At which biaxial strain in the (0001) plane does the band gap of GaAlN2 (R3m) come to 2.478 eV, within a tolerance of 0.010 eV? This is established through calculations with PBEsol using Quantum ESPRESSO 7.5. Results can be obtained at -1.6, -0.8, 0, +0.8 and +1.6 %, and at no other settings.

A first calculation is carried out at 0 % and returns 2.641 eV. This value is too high, and a single run does not indicate in which direction to proceed. A second run is therefore made at +0.8 %, giving 2.580 eV. A straight line through the last two runs reaches the target at about +2.14 %. The nearest available setting is +1.6 %, which gives 2.481 eV. This agrees with the target within the tolerance, so no further calculation is required.